The search asks which of 12 crystals with the cubic perovskite structure has an elastic constant C44 of 122.80 GPa, within 6.00 GPa. The elastic constant C44 is calculated with PBE in VASP, one candidate at a time.

Values of the formation energy for all candidates, taken from earlier calculations, appear in the following table.

| candidate | formation energy (eV/atom) |
|---|---|
| SiPbO3 | -1.7683 |
| AlBiO3 | -2.0171 |
| PbZrO3 | -2.4601 |
| KPbCl3 | -1.4497 |
| YAlO3 | -3.2048 |
| MgTlH3 | 0.0687 |
| BaTiO3 | -3.0702 |
| CsCdF3 | -2.4506 |
| LaTlO3 | -1.5363 |
| RuPbO3 | -0.9315 |
| TlHgCl3 | -0.7266 |
| TiBiO3 | -1.9798 |

The choice of candidates followed a trend seen in earlier results for crystals with the cubic perovskite structure, where a higher formation energy mostly comes with a lower elastic constant C44.

Calculating MgTlH3 first yields an elastic constant C44 of 35.72 GPa.

Being below the target, this calls for a lower formation energy. The next candidate is therefore KPbCl3, whose formation energy of -1.4497 eV/atom leads to 3.55 GPa.

The result for KPbCl3 moved away from the target, against the rule of thumb, which shows that the formation energy is not all that matters. The search continues from here. Since the value lies below the target, the search moves to a lower formation energy and takes YAlO3 (-3.2048 eV/atom), which yields 146.51 GPa.

The last two results, joined by a straight line, point to a formation energy of about -2.9137 eV/atom. Since BaTiO3 comes nearest among those left, with -3.0702 eV/atom, it is calculated next and gives 120.46 GPa.

This crystal is the one that was looked for, and the search stopped here.